The question is which of 12 films that contain phosphorus has an electron affinity of 3.894 eV, within 0.040 eV. To answer it, the electron affinity is calculated with PBEsol in Quantum ESPRESSO, one candidate after the other. The table lists the band gap of each candidate, taken from earlier calculations.

```
candidate,crystal structure,film,band gap (eV)
In5Sb3P2(100),Imm2,8.9 Å,1.0
In3SbAsP(010),Cm,4.4 Å,1.5
Ga2InAsP2(010),Cm,4.0 Å,1.7
GaInBP3(11-20),P3m1,7.5 Å,0.9
Ga3AsPN(010),Cm,5.5 Å,0.6
Al2GaAs2P(11-20),P3m1,4.0 Å,1.8
In3As2P(100),Imm2,4.3 Å,1.6
Al4AsP3(11-20),R3m,5.9 Å,0.3
AlGaIn2P4(010),Cm,10.0 Å,1.4
Ga3SbAsP(010),Imm2,4.1 Å,0.8
Ga3AsP2(010),Cm,17.5 Å,0.9
AlPS4(100),I-4,8.3 Å,1.9
```

The choice here is guided by earlier results for films that contain phosphorus: a larger band gap mostly comes with a smaller electron affinity.

We start with Ga2InAsP2(010), which gives 3.706 eV.

The value falls short of the target, so the next choice is In3SbAsP(010), whose band gap is smaller at 1.5 eV. Its result is 3.642 eV.

The result for In3SbAsP(010) moved away from the target, against the rule of thumb, so the band gap does not account for everything. The search goes on. Since the value is too low, we turn to In5Sb3P2(100), with a smaller band gap of 1.0 eV. The result is 3.869 eV.

This crystal meets the target within the tolerance, which ends the search after three runs.